Which of 11 crystals of four elements has a degree of spin polarisation near the Fermi level of 21.52 %, within 2.00 %? The candidates are calculated one by one with RPBE in SIESTA. Prior to the search, the mean atomic mass of each candidate is known. These values are given below.

| candidate | structure | mean atomic mass (u) |
|---|---|---|
| CoPd4PtSi3 | Pm | 84.9 |
| Hf2Ti2VN5 | I4mm | 57.4 |
| La2FeBiO6 | P-6m2 | 63.9 |
| HfVCo4Si4 | Cmmm | 57.8 |
| Zr3CoPd2Ge3 | Amm2 | 84.8 |
| AlCoAgIr | F-43m | 96.5 |
| AlCoNiIr | F-43m | 84.2 |
| ZrRuPb2O6 | P4mm | 70.3 |
| Co2Ni2PtSi3 | Pm | 64.3 |
| Cs2BaTiS4 | P-3m1 | 72.4 |
| HfVCN | P4/mmm | 63.9 |

For crystals of four elements, earlier results indicate that the degree of spin polarisation near the Fermi level is mostly higher where the mean atomic mass is higher. The choice of the next candidate follows this.

The search begins with Cs2BaTiS4, which gives 28.63 %.

The result lies above the target. Moving to a lower mean atomic mass, the next candidate is ZrRuPb2O6, at 70.3 u, and it gives 68.61 %.

The result for ZrRuPb2O6 does not follow the rule of thumb, as it moved away from the target. The mean atomic mass is therefore not all that matters, and the search is continued. As the value exceeds the target, the next candidate is chosen with a lower mean atomic mass. This is HfVCo4Si4 (57.8 u), which yields 20.42 %.

This crystal is therefore the one sought, and the search ends.